# Tuning the in-plane stress of W3MoO12 (P4) through the biaxial strain in the (001) plane

For W3MoO12 (P4), we look for the biaxial strain in the (001) plane that brings the in-plane stress to 1.395 GPa, allowing a deviation of 0.300 GPa, and we do so by running PBEsol calculations in VASP. In answering this, we are restricted to the settings at which a run can be made, namely -2, -1, +1 and +2 %.

The search opens with a run at +2 %, which gives 2.146 GPa. We know that more stretching needs more tensile stress. With the current value too high, this points us toward −1 %, and the run there gives −1.583 GPa. By a linear estimate from the last two runs, the target should lie at about +1.4 %. The run at +1 %, the nearest setting available, gives 1.207 GPa. With 1.207 GPa at +1 %, the target of 1.395 GPa is reached, and the search ends after three runs.